The density of crystals with the zinc-blende structure and how to select by it

We want to find, among 15 crystals with the zinc-blende structure, a crystal with a density of 4.5 g/cm³, allowing 0.2 g/cm³ either way. The density is calculated one candidate after another with vdW-DF-cx in SIESTA. The table below gives the mean atomic mass of each candidate, which is known in advance.

| candidate | mean atomic mass (u) |
|---|---|
| BN | 12.4 |
| CdTe | 120.0 |
| GaBi | 139.4 |
| GaN | 41.9 |
| ZnS | 48.7 |
| PtGe | 133.9 |
| InSb | 118.3 |
| TiGe | 60.2 |
| AgBr | 93.9 |
| GeSn | 95.7 |
| GePb | 139.9 |
| HgSe | 139.8 |
| InP | 72.9 |
| ZnTe | 96.5 |
| MgSe | 51.6 |

For crystals with the zinc-blende structure, earlier results indicate that mean atomic mass and density mostly rise together: those with a higher mean atomic mass tend to have a higher density. We let this steer the search. For GeSn, our first candidate, the result is 5.4 g/cm³. This is too high, so we turn to a crystal with a lower mean atomic mass: InP, whose mean atomic mass is 72.9 u. It gives 4.6 g/cm³. This is the crystal we were looking for, and it took two runs to find it.